The question addressed here is at which pressure the mean nearest-neighbour distance of MnCrO4 (Cmmm) comes to 1.854 Å, allowing a deviation of 0.002 Å. Calculations with PBEsol, run in VASP, are used to answer it. Because runs are possible only at 0, 5, 10 and 15 GPa, any setting outside this list lies beyond what the data set can address.

At 0 GPa, the starting point, the calculation yields 1.876 Å. The value so far was too high, and since pressure usually brings the atoms closer together, the search moved to 10 GPa, which gave 1.855 Å. This meets the target of 1.854 Å within the tolerance, and the search stopped after two runs in total.